Searching among crystals that contain aluminium for a crystal with a chosen formation energy

This search looks among 11 crystals that contain aluminium for a formation energy of −0.8601 eV/atom within 0.0300 eV/atom. Each candidate is calculated in turn with r2SCAN in VASP. From earlier calculations, mean nearest-neighbour distance is already known for each candidate:

\begin{tabular}{lrr}
\hline
candidate & structure & mean nearest-neighbour distance (Å) \\
\hline
Al3GaInP5 & R3m & 2.379 \\
Al3Au5 & Cmmm & 2.719 \\
Al2In2BP5 & Cm & 2.254 \\
AlIn2SbP2 & I-4m2 & 2.535 \\
NaHf2AlO6 & P4/mmm & 2.144 \\
Nb2AlN & P6\_3/mmc & 2.355 \\
AlPS4 & I-4 & 2.085 \\
AlWMo & I4mm & 2.687 \\
Al3GaRu2 & C2 & 2.564 \\
NbAlCuRu & Pmmm & 2.629 \\
AlGa2In3Sb6 & P31m & 2.710 \\
\hline
\end{tabular}

The choice of candidates draws on earlier results for crystals that contain aluminium, in which those with a larger mean nearest-neighbour distance mostly show a higher formation energy.

Starting with NbAlCuRu, the calculation gives −0.2879 eV/atom.

Since the result is above the target, Al3GaInP5 is chosen next for its smaller mean nearest-neighbour distance of 2.379 Å. Its result is −0.6035 eV/atom.

Next, NaHf2AlO6 is chosen, since its mean nearest-neighbour distance of 2.144 Å lies nearest to the 2.176 Å given by a straight line through the last two results. It gives −2.6577 eV/atom.

From the last two results, a straight line points to a mean nearest-neighbour distance of about 2.350 Å. Closest to that is Nb2AlN, with 2.355 Å, which gives −0.8527 eV/atom.

With this result the crystal that was looked for has been found.